Searching among crystals that contain nitrogen for a crystal with a prescribed band gap

The aim of this numerical experiment is to find, among 17 crystals that contain nitrogen, one whose band gap is 2.14 eV within 0.20 eV. The band gap is calculated with PBEsol+SOC in GPAW 26.7.0, one candidate at a time. All calculations start from crystal structures that had been relaxed beforehand with PBE.

To guide the search, we use the mean atomic mass, which is known for each candidate and is shown below.

| candidate | structure | mean atomic mass (u) |
|---|---|---|
| AlB2P2N | P3m1 | 20.76 |
| InBN2 | P3m1 | 38.41 |
| Sc3AlN4 | Cmmm | 27.23 |
| HfTiN2 | P-6m2 | 63.59 |
| GaInN2 | P3m1 | 53.14 |
| Sc3GaN4 | Cmmm | 32.58 |
| AlN | wurtzite | 20.49 |
| ZrHfN2 | P-6m2 | 74.43 |
| GaN | wurtzite | 41.87 |
| HfMoN2 | P-6m2 | 75.61 |
| Sc3InN4 | Cmmm | 38.21 |
| GaN | zinc blende | 41.87 |
| ScGaN2 | P3m1 | 35.67 |
| ScGaN2 | R-3m | 35.67 |
| ScInN2 | R-3m | 46.95 |
| AlBN2 | P3m1 | 16.45 |
| Nb4CN3 | Pm-3m | 53.21 |

In earlier results for crystals that contain nitrogen, those with a higher mean atomic mass have mostly shown a smaller band gap, and the selection of candidates relies on this.

1. The first candidate is ScInN2, for which the band gap comes out as 1.81 eV.
2. The result is below the target, so we continue with GaN (wurtzite), a candidate with a lower mean atomic mass (41.87 u), and obtain 1.76 eV.
3. Contrary to the guiding rule, GaN (wurtzite) moved the result away from the target, indicating that more than the mean atomic mass is involved. We continue with the remaining candidates. To raise the value toward the target, a crystal with a lower mean atomic mass is chosen next: ScGaN2 (P3m1), at 35.67 u, which gives 2.02 eV.

That agrees with the target of 2.14 eV closely enough, so this is the crystal in question, and the search stops.